Crystals that contain vanadium screened for a given band gap

Sought is a crystal among 11 crystals that contain vanadium whose band gap is 3.484 eV (within 0.100 eV). Candidates are calculated one after the other with HSE06, using VASP. Prior to these calculations, the structures were relaxed with PBE+D3(BJ). For each candidate, the mean atomic mass is known beforehand. These values are listed here.

| candidate | mean atomic mass (u) |
|---|---|
| VInP2I2 (Pm) | 80.25 |
| VTe2 (CdI2 type) | 102.05 |
| VPt2Se6 (C2/m) | 101.66 |
| V2O5 (Pmmn) | 25.98 |
| Ti2VSe2S4 (P3m1) | 48.10 |
| VOF3 (Pnc2) | 24.79 |
| ScVAs2Cl2 (Pm) | 52.77 |
| HfVS4 (P-3m1) | 59.61 |
| VInN2Cl2 (Cm) | 44.11 |
| VSbC2 (R3m) | 49.18 |
| ZrV2Se5S (P3m1) | 68.89 |

Previous calculations on crystals that contain vanadium mostly show a smaller band gap for those with a higher mean atomic mass. The search was guided accordingly.

For VInN2Cl2, the first candidate, a band gap of 2.728 eV is calculated. The result is below the target. V2O5, whose mean atomic mass is lower (25.98 u), is calculated next, and 3.320 eV is obtained. The value lies below the target, and a candidate with a lower mean atomic mass is taken: VOF3 (24.79 u), which gives 3.503 eV. This crystal matches the target of 3.484 eV within the tolerance and is taken as the result of the search.